Which of 16 crystals of three elements has a maximum zone-centre phonon frequency without LO shift of 308 cm⁻¹, within 20 cm⁻¹? To answer this, the maximum zone-centre phonon frequency without LO shift is computed for each candidate in turn, with SevenNet-0 in SevenNet 0.13.0. Earlier calculations give the following values of bulk modulus for the candidates.

```
candidate,bulk modulus (GPa)
Zn4TeSe3 (Cm),53
Zn2SeS (P3m1),63
CdFeCo2 (Heusler),174
GeSn6C5 (P3m1),116
Cu3AgO2 (R-3m),78
NbRuO4 (P2_1/c),234
CoNi2Sn6 (I4/mmm),83
VNiSi (half-Heusler),171
WMoSi4 (Imma),213
Si5SnC6 (P3m1),186
Sr2GeTe3 (P-3m1),32
Mg3Se2S (I-4m2),48
Mg4CuSe5 (I4/mmm),61
YPtBi (P4_2/mmc),92
In2Pd3Bi2 (C2/m),79
Hf3NbO8 (Pmm2),160
```

In selecting candidates, use was made of the observation that crystals of three elements with a higher bulk modulus mostly have a higher maximum zone-centre phonon frequency without LO shift, according to earlier results.

For the first candidate, Cu3AgO2, the maximum zone-centre phonon frequency without LO shift comes out as 578 cm⁻¹.

The value exceeds the target. The next candidate therefore has a lower bulk modulus: Sr2GeTe3, at 32 GPa, which gives 158 cm⁻¹.

A straight line through the last two results puts the target at a bulk modulus of about 48 GPa. Of the remaining candidates, Mg3Se2S comes nearest, with 48 GPa, and gives 318 cm⁻¹.

This crystal is therefore the one sought.